**Adjusting the biaxial strain in the (001) plane to reach a set density in HgCdSe2 (P-4m2)**

We sought the biaxial strain in the (001) plane at which the density of HgCdSe2 (P-4m2) reaches 6.77 g/cm³ to within 0.01 g/cm³, using r2SCAN+rVV10 calculations in VASP 6.6.1. Runs are available at -4.5, -3, -1.5 and 0 % and at no other settings.

An initial calculation at −3 % returned 6.88 g/cm³. It is known that stretching a crystal usually lowers its density. With the current value too high, the search moved to −1.5 %, where the result was 6.82 g/cm³. A straight line through the last two points reaches the target at about −0.2 %. The nearest available setting is 0 %, which gave 6.77 g/cm³. With this value inside the tolerance, the search was concluded.

For reference, the runs described above are summarised below in chronological order.

| strain (%) | density (g/cm³) |
|---|---|
| −3 | 6.88 |
| −1.5 | 6.82 |
| 0 | 6.77 |